### Using share of Sn replaced by Ge to steer VSnH (P-6m2) toward a chosen density of states near the Fermi level

Target: a density of states near the Fermi level of 0.698 states/eV per atom for VSnH (P-6m2), with a tolerance of 0.020 states/eV per atom. The setting to vary is the share of Sn replaced by Ge, and the calculations use PBEsol in VASP. The settings available for the runs are 0, 25, 50, 75 and 100 %, and no others.

At 0 %, the first result is 0.803 states/eV per atom. The value from the first run, made at the extreme setting, is too high. With only one direction left, we take 50 % next. The result is 0.567 states/eV per atom. A straight line through the last two runs reaches the target at about 22 %. The nearest available setting is 25 %, which gives 0.692 states/eV per atom. The value lies within the tolerance of the target, so no further runs are needed.